Using r2SCAN+rVV10 in the unnamed code, we calculated the ionisation energy for one candidate at a time in order to find which of 14 films with (100) faces reaches 4.4 eV within 0.1 eV. Prior to these calculations, all structures were relaxed with PBEsol.

For reference, the previously calculated band gap of each candidate is given in the table.

| candidate | crystal structure | film | band gap (eV) |
|---|---|---|---|
| Ga5Sb3AsN(100) | – | 8 Å, N at the surface | 0.98 |
| NaLiAl2Se4(100) | C222_1 | 9.1 Å | 1.39 |
| Ga5Sb3As2(100) | – | 8 Å, As at the surface | 0.96 |
| TiVO4(100) | P-42_1m | 9.1 Å | 0.32 |
| ZrO2(100) | – | 8 Å, O at the surface | 4.04 |
| SrYCoO4(100) | I4mm | 7.4 Å | 0.29 |
| Zr3S2O4(100) | – | 8 Å, S at the surface | 1.67 |
| Al3Ga2Sb5(100) | C2 | 9.7 Å | 0.56 |
| HfO2(100) | Pca2_1 | 5.2 Å | 4.54 |
| Ga5Sb3AsP(100) | – | 8 Å, P at the surface | 1.02 |
| TaCrO4(100) | Pmn2_1 | 9.1 Å | 1.00 |
| AlIn2Cu3O6(100) | C2/m | 15.2 Å | 0.67 |
| Mg4ZnO5(100) | C2/m | 12.9 Å | 0.55 |
| SiGeN2O(100) | P2_1 | 4.8 Å | 3.27 |

In previous work on films with (100) faces, crystals with a larger band gap were found for the most part to have a higher ionisation energy. This observation informed the order in which candidates were examined.

Ga5Sb3AsN(100) was calculated first, with an ionisation energy of 4.9 eV. The result lies above the target. The next candidate, Mg4ZnO5(100), has a smaller band gap (0.55 eV) and gave 4.4 eV. As the value lies within the tolerance, this is the crystal sought, found after two runs.